# Search over pressure for the target lattice parameter c of Al4SnC2 (R3m)

For Al4SnC2 (R3m), the pressure is varied until the lattice parameter c equals 34.76 Å within 0.06 Å. Each run is an LDA calculation in SIESTA 5.4.2. Runs are available only at the following settings: 0, 2, 4 and 8 GPa.

Run 1 at 4 GPa: 34.48 Å. The current value is too low. Since pressure usually shortens the lattice parameters, the next run uses 2 GPa. It gives 34.77 Å.

This is within tolerance of the target, and the search ends. Interpolated between runs, the value would be exactly 34.76 Å at roughly 2.07 GPa.